The volume per atom of NaH (rock salt) depends on the biaxial strain in the (001) plane. We look for the biaxial strain in the (001) plane at which it equals 13.856 Å³, within 0.020 Å³. All runs use PBEsol in VASP 6.6.1. The calculations are limited to the settings -1, -0.5, 0, +0.5 and +1 %.

We begin at 0 %. The result is 13.754 Å³.

We have a value that is too low. It is known that stretching a crystal usually gives it more volume. That points the search toward +0.5 %. With +0.5 % we obtain 13.857 Å³.

The tolerance is met. The search took two runs.